For Ru3Mo3P2 (Pm), I searched for the pressure that brings the volume per atom to 13.73 Å³ ± 0.02 Å³. All runs used LDA in SIESTA 5.4.2. The available settings are limited to 0, 2, 4 and 6 GPa, and I have no runs at any other value.

At 0 GPa, the first result was 13.82 Å³.
The value so far is too high. Since pressure lowers the volume per atom, I moved to 4 GPa, which gave 13.61 Å³.
The linear estimate from the two latest runs is 1.7 GPa. Taking the nearest setting, 2 GPa, I obtained 13.72 Å³.
The result lies within the tolerance of the target, so no further runs are needed.